**A volume per atom target and a screen of crystals of space group Immm**

To find a crystal among 16 crystals of space group Immm with a volume per atom of 13.272 Å³ (within 0.200 Å³), I calculated candidates one at a time using SevenNet-0 in SevenNet 0.13.0. Each candidate's mean atomic mass is already available and listed here.

```
candidate  mean atomic mass (u)
Mg4ZnO5                   24.26
Ti4TaN5                   44.25
Ti4VN5                    31.24
Sc3CoC4                   30.23
TiNbB4                    30.67
Sc3NiC4                   30.20
Rb2VAsP                   65.55
TiV3O8                    27.39
Hf3SnO8                   65.18
TiRu3O8                   39.92
Sc4GaN5                   31.96
Ti4NbN5                   35.44
Y3In2N5                   56.64
TiTa2C3                   74.30
CoNi2Si6                  38.31
Sr2CuO3                   47.80
```

To pick the next candidate, it helps that earlier results for crystals of space group Immm show the volume per atom mostly rising with the mean atomic mass: a higher mean atomic mass tends to mean a larger volume per atom.

First up is Mg4ZnO5, which gives 9.743 Å³. With the last result too low, CoNi2Si6 follows (mean atomic mass 38.31 u, which is higher), and it gives 13.199 Å³. With that, the search is over, since this crystal meets the target within tolerance.